The pressure is sought at which the volume per atom of CdSe (wurtzite) comes to 26.375 Å³, to within 0.100 Å³. Runs use LDA with Quantum ESPRESSO. The answer is limited to the computed settings, which are 0, 2, 4 and 6 GPa.

First run: 0 GPa, giving 27.226 Å³. The current result is too high, and pressure lowers the volume per atom. The search therefore moves to 4 GPa. This gives 25.659 Å³.

The last two results, joined by a straight line, point to about 2.2 GPa. At 2 GPa, the nearest setting, the result is 26.371 Å³. With this run the target of 26.375 Å³ is reached within the tolerance, after three runs in all.